## Reaching a target mean nearest-neighbour distance in Zr3TiPt4Si4 (Pm) by varying the biaxial strain in the (001) plane

At which biaxial strain in the (001) plane does the mean nearest-neighbour distance of Zr3TiPt4Si4 (Pm) come to 2.5382 Å, within 0.0008 Å? This is determined here by calculations with PBEsol, carried out in the unnamed plane-wave code. Runs can be performed at -1, 0, +1 and +2 %, and at no settings in between.

Starting from 0 %, the first result is 2.5338 Å.

At this point the result is too low. It is known that stretching a crystal usually moves its atoms apart. This points the search toward +1 %, where the value is 2.5388 Å.

The result lies within the tolerance, and the search is complete after two runs.